### Searching films that contain lithium for a given electron affinity

Which of these 9 films that contain lithium has an electron affinity of 1.290 eV, within 0.090 eV? We find out by calculating electron affinity for one candidate after another with PBE in VASP.

From earlier calculations we already know the band gap for every candidate. The table lists them.

```
candidate        crystal structure    film  band gap (eV)
NaLiCl2O8(010)                Amm2  10.2 Å            5.3
LiCl(001)                rock salt  12.9 Å            5.9
Li4BrCl3(11-20)               R-3m   3.7 Å            4.9
Na2LiF3(10-10)               P-3m1   8.2 Å            5.1
LiPN2(110)                   I-42d   4.8 Å            2.8
LiAg3Br4(010)                 C2/m   6.1 Å            1.4
LiAlS2(11-20)                  R3m   3.8 Å            3.5
LiTaO3(11-20)                  R3c   5.2 Å            3.8
LiGaAsI(11-20)                 R3m  12.4 Å            1.1
```

For films that contain lithium, a larger band gap has mostly gone with a smaller electron affinity in earlier results, so that's a useful guide here.

Starting with LiAlS2(11-20), the result is 2.897 eV. Since the result is above the target, we pick LiCl(001) with its larger band gap of 5.9 eV. That gives 1.230 eV. This crystal fits, and the search ends after two runs.